Aim: find the share of Co replaced by Mn at which the mean nearest-neighbour distance of Co2NiPt (Cmmm) reaches 2.5845 Å, within 0.0040 Å. Calculations with PBEsol in VASP answer this. Only the settings 0, 25, 50, 75 and 100 % can be computed.

Start at 50 %. The run gives 2.5439 Å. Below the target. One point gives no direction. Second run at 0 %: 2.5255 Å. This moved away from the target. Going the other way, to 100 %, gives 2.6004 Å. The last two runs define a straight line. It meets the target near 79 %. The closest setting is 75 %, which gives 2.5851 Å. At 75 %, the result is 2.5851 Å. The target is met after four runs.